We look for the pressure that brings the density of HfO2 (Pca2_1) to 10.77 g/cm³, with a tolerance of 0.02 g/cm³. The calculations use MACE-MPA-0 as implemented in MACE. Runs are only possible at the following settings: 0, 2.5, 5, 7.5 and 10 GPa.

At 7.5 GPa, the starting point, the result is 10.71 g/cm³. So far the value is too low. Since pressure raises the density, the next run moves to the side that this points to, with 10 GPa, and gives 10.81 g/cm³. The search ends without a setting that meets the tolerance. The target of 10.77 g/cm³ lies between the results for 7.5 GPa and 10 GPa, two neighbouring settings, but neither is close enough. The nearer of the two is 10 GPa, with 10.81 g/cm³, and a straight line between the two results reaches the target at about 9.0 GPa.